# Which of the crystals that contain bromine meets an effective electron mass target

Target effective electron mass 0.312 mₑ, tolerance 0.007 mₑ, among 8 crystals that contain bromine. Calculations one candidate at a time, PBEsol in Elk.

Candidates and their band gap from prior calculations:

| candidate | structure | band gap (eV) |
|---|---|---|
| Tl2IBr | P4/mmm | 1.5 |
| AgBr | rock salt | 0.5 |
| CsSrBrCl2 | P4mm | 4.7 |
| K2IBr | P4/mmm | 4.0 |
| NaBr | rock salt | 4.1 |
| Cs2IBr | P4/mmm | 4.0 |
| NaAgBr2 | P4/mmm | 0.8 |
| TlBr | CsCl type | 1.6 |

Earlier results for crystals that contain bromine show that a larger band gap mostly goes with a larger effective electron mass. This guides the choice of the next candidate. For Cs2IBr, calculated first, the result is 0.356 mₑ. Since the value is above the target, Tl2IBr follows, with its smaller band gap of 1.5 eV. It gives 0.311 mₑ. This crystal meets the target within tolerance, found after two runs. End of search.